The biaxial strain in the (110) plane at which the density of V3As (Pm-3n) reaches 7.21 g/cm³, within 0.01 g/cm³, is sought by calculations with r2SCAN in the unnamed code. No settings other than 0, +0.5, +1 and +1.5 % can be used for runs.

At 0 %, a value of 7.26 g/cm³ is obtained in the first run.

Because stretching a crystal usually lowers its density, and the value so far is too high, the search was moved to +0.5 %. A value of 7.21 g/cm³ was found.

With this, 7.21 g/cm³ is reached within the tolerance, and no further setting is tried.